Which of 12 crystals that contain aluminium has a bulk modulus of 95.91 GPa, within 5.00 GPa? We calculate the bulk modulus for one candidate at a time, using LDA in the unnamed code.

The following table gives the volume per atom of every candidate, taken from earlier calculations.

<table>
<tr><th>candidate</th><th>volume per atom (Å³)</th></tr>
<tr><td>ScAlGa2O6 (Cm)</td><td>10.45</td></tr>
<tr><td>Al2AsP (R3m)</td><td>21.14</td></tr>
<tr><td>Al3Co (P4/mmm)</td><td>13.51</td></tr>
<tr><td>AlInO3 (cubic perovskite)</td><td>9.63</td></tr>
<tr><td>YScAl2O6 (R3)</td><td>10.23</td></tr>
<tr><td>AlGa4In3P8 (R3m)</td><td>21.53</td></tr>
<tr><td>Sc2AlInO6 (R3)</td><td>10.65</td></tr>
<tr><td>Al3BAs4 (P-43m)</td><td>19.84</td></tr>
<tr><td>Al3BP4 (P-43m)</td><td>17.64</td></tr>
<tr><td>ScAlGa2S6 (R3)</td><td>18.03</td></tr>
<tr><td>AlGa4In3Sb8 (R3m)</td><td>29.98</td></tr>
<tr><td>LaYAl2O6 (P4/mmm)</td><td>10.05</td></tr>
</table>

Earlier results for crystals that contain aluminium show a trend. Those with a larger volume per atom mostly have a lower bulk modulus. I used this to choose the next candidate. First we calculate AlGa4In3P8. It gives 81.13 GPa. That value is too low. We move to a smaller volume per atom and take Al3BAs4, whose volume per atom is 19.84 Å³. The result is 86.83 GPa. The last two results give a linear estimate of about 17.15 Å³ for the volume per atom. Among those left, Al3BP4 is nearest, at 17.64 Å³. It gives 103.96 GPa. Fitting a straight line to the last two results, we expect the target at a volume per atom of about 18.67 Å³. The best match left is ScAlGa2S6, with 18.03 Å³. This gives 97.65 GPa. That matches the target of 95.91 GPa within the tolerance. The search ends with this crystal.